The task is to pick from 14 crystals of space group C2 the one whose formation energy is -2.5536 eV/atom, to within 0.1000 eV/atom. Each candidate in turn is calculated with PBEsol, using VASP 6.6.1.

The mean nearest-neighbour distance of every candidate is known from earlier calculations. The table lists them.

```
candidate,mean nearest-neighbour distance (Å)
Nb2ZnCdSe7,2.416
Al3GaCd2S8,2.301
Si4GeSnO12,1.652
ScIn3Si4O14,1.722
HfSi3O8,1.647
Cu6HS2Cl,1.939
Zr3Hf3O2,2.229
Cu2B2Te3S,2.148
Ta4Ru3Os,2.674
MgCdAs2O7,1.785
CdHg2Te3,2.744
Al2GaIn4B3Sb10,2.470
Hg6TeSe3S2,2.601
Ti3NbSi4Ge4,2.546
```

In crystals of space group C2, a larger mean nearest-neighbour distance tends to come with a higher formation energy. Earlier results show this, and it steers the next pick.

1. Starting with Al3GaCd2S8, we obtain -0.9031 eV/atom.
2. The value is too high. Next comes ScIn3Si4O14, whose mean nearest-neighbour distance is smaller, at 1.722 Å. It gives -2.5776 eV/atom.

This crystal fits. No further candidate is needed.